### The pressure at which Nb (bcc) reaches a set density

At which pressure does the density of Nb (bcc) come to 8.616 g/cm³, within 0.030 g/cm³? The search answers this with PBE calculations in SIESTA. Calculations are available only at 0, 3, 6 and 12 GPa.

The search starts at 0 GPa. The result is 8.461 g/cm³. A result that is too low calls for a change of setting. The change is chosen because pressure raises the density. 3 GPa is taken next. It yields 8.600 g/cm³. This is within the tolerance. The search ends here.